# Looking through crystals of space group Pmm2 for the bulk modulus we are after

The goal is a bulk modulus of 137 GPa, within 9 GPa. The candidates are 12 crystals of space group Pmm2. We compute them one by one using SevenNet-l3i5 in SevenNet 0.13.0.

Earlier calculations already give the volume per atom for each candidate. The table shows them.

```
candidate    volume per atom (Å³)
TiCrN2                        8.9
Zn2Be2TeSe3                  21.9
ZrTiW2Si4                    15.9
Cs2TaNbO6                    18.8
TiVN2                         9.2
CoNiSiGe                     12.3
ZrNi6Mo                      12.5
Sr2ZrSnO6                    14.4
ScInN2                       12.3
Ti2WMoSi4                    14.9
Zr2HfVN4                     11.4
Zr2TeN                       18.7
```

For crystals of space group Pmm2, a larger volume per atom mostly goes with a lower bulk modulus. That is what earlier results show. So it guides which candidate we pick.

1. The search begins with Zr2TeN. Its bulk modulus is 126 GPa.
2. The result is too low, so the next volume per atom should be smaller. ZrTiW2Si4 has 15.9 Å³. It gives 132 GPa.

That result falls inside the tolerance. The search ends here with this crystal, after two runs.